**The strain along [110] under uniaxial stress at which BaZrO3 (cubic perovskite) reaches the wanted volume per atom**

For BaZrO3 (cubic perovskite), we want a volume per atom of 14.59 Å³ (within 0.01 Å³) and ask which strain along [110] under uniaxial stress gives it. Calculations with PBEsol in VASP 6.6.1 were used to find out. The runs were limited to -2.4, -1.6, -0.8 and 0 %, so no other settings were available to us.

We started at 0 % and got 14.72 Å³.

Our current value is too high. From physics we expect that stretching a crystal usually gives it more volume. Following that, we chose −0.8 %, and it gave 14.66 Å³.

Drawing a straight line through the last two results puts the target near −1.73 %, so we ran the closest available setting, −1.6 %, and got 14.61 Å³.

Since the last step helped but did not reach the target, we continued to −2.4 %, which gives 14.55 Å³.

The target of 14.59 Å³ lies between the results for −2.4 % and −1.6 %, which are neighbouring settings, but neither result is within the tolerance. The closest one is −1.6 % with 14.61 Å³. A straight line between the two results would reach the target at about −1.87 %.